Objective: identify which of 9 crystals that contain gallium has a band gap of 0.5 eV, within 0.1 eV. The band gap is calculated for one candidate at a time with rSCAN in GPAW. Atomic positions and cell parameters were taken from a preceding PBEsol relaxation.

Each candidate is listed with its mean atomic mass, which does not need to be calculated.

```
candidate	structure	mean atomic mass (u)
Ga3InAs4	Cm	78
Ga4SbAsP2	Cm	67
CeGa2	P6/mmm	93
AlGaInP3	Imm2	51
Al3GaO6	Pm	25
GaAu4Pb	R3	177
AlGaInP3	Cm	51
AlGa2InAs2N2	P3m1	57
ScGa2InO6	R3	40
```

Earlier results for crystals that contain gallium show that those with a higher mean atomic mass mostly have a smaller band gap. This guides the choice of candidates. Starting with AlGaInP3 (Imm2), the calculation yields a band gap of 1.8 eV. The value is too high. CeGa2, with its higher mean atomic mass of 93 u, is calculated next and yields 0.0 eV. A straight line through the last two results puts the target at a mean atomic mass of about 81 u. Of the remaining candidates, Ga3InAs4 (78 u) comes nearest. It gives 0.4 eV. The result agrees with the target of 0.5 eV within the tolerance. This crystal is therefore the one sought, found after three runs.